At which biaxial strain in the (001) plane does the mean nearest-neighbour distance of HfO2 (Pca2_1) come to 2.045 Å, within 0.001 Å? I answered this with PET-OMAD-S calculations in UPET 0.3.1. Runs can be done at -3.6, -2.4, -1.2 and 0 % and at no other setting.

The first run, at 0 %, gave 2.054 Å. The value so far is too high. Since stretching a crystal usually moves its atoms apart, I moved to -2.4 %, which gave 2.035 Å. The last two runs put the target at about -1.1 % on a straight line. At -1.2 %, the nearest available setting, I got 2.045 Å. Since this lies within the tolerance, no further runs were needed. The search took three runs in total.

Here is the complete list of runs, in the sequence in which I made them:

| strain (%) | mean nearest-neighbour distance (Å) |
|---|---|
| 0 | 2.054 |
| -2.4 | 2.035 |
| -1.2 | 2.045 |